At which strain along [001] under uniaxial stress does the uniaxial stress of Si3Ge4Sn (P-4m2) come to −1.4 GPa, within 0.1 GPa? We answered this with PBE calculations in the unnamed plane-wave code. Only -1.6, -0.8, +0.8 and +1.6 % are available as settings for the runs.

The run at +0.8 % gives 0.7 GPa.

It is known that more stretching needs more tensile stress. The result so far was too high, so the next setting was −0.8 %. This gave −0.7 GPa.

A straight line through the last two runs points to about −1.60 %. The run at −1.6 %, the nearest setting, gives −1.4 GPa.

The result is close enough to −1.4 GPa, so no further runs were needed.